Target: a volume per atom of 12.20 Å³ ± 0.10 Å³ for GaIn3O6 (R3). The setting varied is share of In replaced by Bi, and each run is a WC calculation in SIESTA 5.4.2. The available settings are limited to 0, 33.3, 66.7 and 100 %.

At 100 %, the starting point, the result is 14.73 Å³. The first run used a setting at one end of the available range, and its value was too high. Only settings on one side therefore remain, and the next is 33.3 %, which gives 12.84 Å³. The last two runs, joined by a straight line, point to about 11 %. Taking the nearest available setting, 0 %, gives 12.15 Å³. This meets the target within the tolerance, and the search finished after three runs.